Screening crystals that contain gallium for a wanted formation energy

The question is which of 12 crystals that contain gallium has a formation energy of -2.64 eV/atom, within 0.10 eV/atom. The formation energy is calculated for one candidate at a time with SevenNet-0 in SevenNet 0.13.0.

Each candidate's mean atomic mass is known beforehand and shown below.

```
candidate,structure,mean atomic mass (u)
ScGaO3,R3c,32.54
YSc4Ga2N7,Cm,36.16
GaIn6Sb7,R3m,115.07
AlGaSbAs,R3m,73.35
Mn6GaPbC2,P4/mmm,63.06
GaIn3N4,Cm,58.78
AlGa2InAs4,Cm,72.62
GaInBi2,P4/mmm,150.63
AlGa4P4N,Cm,44.38
Li2Ga2TeS3,C2,47.14
GaIn3N4,P3m1,58.78
Sc3GaO6,R-3,30.06
```

In crystals that contain gallium, the mean atomic mass and formation energy have tended to move together in earlier results: a higher mean atomic mass mostly means a higher formation energy. That guides the search. I started with GaIn3N4 (P3m1), whose formation energy comes out as -0.04 eV/atom. Too high, so the next choice is Sc3GaO6, whose mean atomic mass is lower at 30.06 u. The result is -3.13 eV/atom. Fitting a straight line to the last two results suggests a mean atomic mass of about 34.61 u. Among the remaining candidates, YSc4Ga2N7 (36.16 u) is nearest, and it gives -1.36 eV/atom. That is too high, so the next candidate should have a lower mean atomic mass: ScGaO3, with 32.54 u. It gives -2.69 eV/atom. With -2.69 eV/atom, ScGaO3 is within tolerance, and the search stops after four runs.